Using GPAW and PBEsol, we look for the biaxial strain in the (001) plane at which the calculated band gap of NaCl (rock salt) equals 5.089 eV, allowing a deviation of 0.010 eV. For this task, the runs have been set up at -2.4, -1.2, 0, +1.2 and +2.4 % and at no other settings.

The first calculation, at 0 %, yields 5.046 eV.

The result falls short of the target. To find out which way to move, we need a second run, at +2.4 %, and this one gives 4.897 eV.

The linear estimate based on the last two runs is about −0.7 %. Since −1.2 % is the nearest setting we have, we run there and find 5.113 eV.

No available setting meets the target of 5.089 eV. It lies between the results for the neighbouring settings −1.2 % and 0 %, yet both miss it by more than the tolerance allows. Of these, −1.2 % comes closest with 5.113 eV, while linear interpolation between them places the target at roughly −0.8 %.